### YCd2 (P6/mmm): setting the density by varying the biaxial strain in the (11-20) plane

The aim is to find the biaxial strain in the (11-20) plane that brings the density of YCd2 (P6/mmm) to 7.07 g/cm³, with a tolerance of 0.02 g/cm³. Runs were done with PBE in GPAW 26.7.0. It should be kept in mind that calculations are possible at 0, +1.5, +3 and +4.5 % and at no other settings.

A first calculation was made at +1.5 %, giving 6.92 g/cm³.

The value so far is too low. Since stretching a crystal usually lowers its density, the next run uses 0 %, which gives 7.07 g/cm³.

The target of 7.07 g/cm³ is thus met within tolerance, and the search stops here.